At what strain along [001] under uniaxial stress does the volume per atom of In6AsP5 (Cm) reach 26.63 Å³, to within 0.02 Å³? We answer this with calculations using GFN1-xTB in tblite. It should be borne in mind that the computations are limited to -2, -1, 0, +1 and +2 %.

The opening run is made at 0 %, and it returns 26.82 Å³. As the current value is too high and stretching a crystal usually gives it more volume, the search moves to -1 %. This gives 26.73 Å³. The straight line through the last pair of points crosses the target at about -2.1 %, so the next run is at -2 %, the nearest setting. It yields 26.64 Å³. This meets the target of 26.63 Å³ within the tolerance, and the search ends after three runs.

Collecting the runs together in the order in which they were made gives the following table.

\begin{tabular}{lr}
\hline
strain (\%) & volume per atom (Å³) \\
\hline
0 & 26.82 \\
-1 & 26.73 \\
-2 & 26.64 \\
\hline
\end{tabular}